Which biaxial strain in the (11-20) plane gives GaIn3Se4 (P3m1) a mean nearest-neighbour distance of 2.607 Å, within 0.001 Å, is the question here, and calculations with MACE-MPA-0+D3(BJ) in MACE 0.3.16 settle it. Only the settings -1, -0.5, 0, +0.5 and +1 % enter the calculations, so the answer must come from among them.

At 0 %, the first calculation yields 2.616 Å.

The current result is too high, and stretching a crystal usually moves its atoms apart. The next run therefore uses -1 % and yields 2.607 Å. With this result inside the tolerance, the search concludes.